# Strain along the line at right angles to a shortest lattice vector under uniaxial stress and the film height of Ge4P2BrCl (single layer)

The task is to find the strain along the line at right angles to a shortest lattice vector under uniaxial stress at which Ge4P2BrCl (single layer) has a film height of 8.314 Å, to within 0.005 Å. Calculations with PBEsol, run in GPAW 26.7.0, are used for this. For this question, the available settings are 0, +1.5, +3 and +6 % only.

Starting at 0 %, the calculation gives 8.325 Å. An extreme setting was used first, and the value it produced is above the target. Because no setting lies further out, the search proceeds inward to +3 %, which gives 8.279 Å. The target is bracketed by the runs at 0 % and +3 %. At +1.5 %, in between, the result is 8.300 Å. No setting meets the target. The target of 8.314 Å lies between the results for 0 % and +1.5 %, which are neighbouring settings, but neither result is within the tolerance. The closest is 0 %, with 8.325 Å. A straight line between the two results reaches 8.314 Å at about +0.7 %.